# Biaxial strain in the (001) plane as a control parameter for the maximum zone-centre phonon frequency without LO shift of ZrHfO4 (P-4m2)

At which biaxial strain in the (001) plane does the maximum zone-centre phonon frequency without LO shift of ZrHfO4 (P-4m2) come to 618 cm⁻¹, within 2 cm⁻¹? This is determined from PBE calculations carried out in Quantum ESPRESSO. The available runs are restricted to 0, +1.2, +2.4 and +3.6 %, and no intermediate settings can be computed.

The initial run is made at +3.6 % and yields 603 cm⁻¹.

The search began at an extreme of the available settings. The value obtained there was too low, which leaves only settings on one side. Of these, +1.2 % is taken next and gives 618 cm⁻¹.

With this result inside the tolerance, the search ends.